The question is which share of O replaced by N brings the lattice parameter b of ScHO2 (Cmc2_1) to 12.97 Å, within 0.03 Å. It is answered with rev-vdW-DF2 in VASP 6.6.1. Values are available at 0, 6.25, 12.5 and 25 %. Other settings have no entries.

First run: at 0 %, 12.88 Å. The first run used a setting at one end of the range. Its result was too low. Only settings on one side are left. The next run uses 12.5 % and gives 13.13 Å. Drawing a straight line through the last two results puts the target near 4.5 %. The closest setting we can use is 6.25 %. The result is 12.96 Å. That is within the tolerance. In total the search took three runs.